Here is how I found the thickness of a film with (100) faces at which Hf2TaSi2 (P4/mbm) has a density of states near the Fermi level of 0.632 states/eV per atom, to within 0.010 states/eV per atom. All runs were done with r2SCAN+rVV10 in the unnamed code. Runs are possible only at 6.8, 10.2, 13.6 and 16.9 Å, so that is the set of settings to choose from.

The first setting was 16.9 Å, with a result of 0.550 states/eV per atom. Because the run at the end of the range already gave too low a value, the remaining candidates all lay on one side of it. Of those, 13.6 Å was next, and it gave 0.625 states/eV per atom. Since this lies within the tolerance, the search was complete after two runs.